Among 15 crystals of space group Pm that contain oxygen, a crystal with a band gap of 2.728 eV ± 0.200 eV is sought. Candidates are calculated one by one with PBE in SIESTA 5.4.2. For each candidate, the formation energy from earlier calculations is as follows.

| candidate | formation energy (eV/atom) |
|---|---|
| Ta3NbAs4O20 | −1.8365 |
| Li6AsPO8 | −2.1023 |
| TiNbV2O8 | −2.6304 |
| LiAgCO3 | −1.3212 |
| Mg6Zn3CdO10 | −2.2842 |
| TaNbAs2O10 | −1.7238 |
| Zn2CdCuO4 | −1.0307 |
| BaSrTi2O6 | −3.3476 |
| LaYH2O4 | −2.6511 |
| Zn3CdO4 | −1.3781 |
| Zn3CuO4 | −1.1961 |
| BaZr2PbO6 | −2.9834 |
| TaNbV2O10 | −2.6238 |
| CaZn2CdO4 | −1.7115 |
| TaNbP2O10 | −2.1776 |

Earlier results for crystals of space group Pm that contain oxygen show that those with a higher formation energy mostly have a smaller band gap. This guides the choice of candidates.

1. The search begins with Li6AsPO8, for which the calculated band gap is 4.188 eV.
2. This is too high, so a crystal with a higher formation energy is next: Zn3CdO4, with a formation energy of −1.3781 eV/atom. It gives 0.433 eV.
3. From the last two results, a linear estimate places the target at a formation energy of about −1.8207 eV/atom. The candidate nearest to this is Ta3NbAs4O20, with a formation energy of −1.8365 eV/atom. It gives 2.612 eV.

This crystal satisfies the tolerance for the target value 2.728 eV, which ends the search after three runs.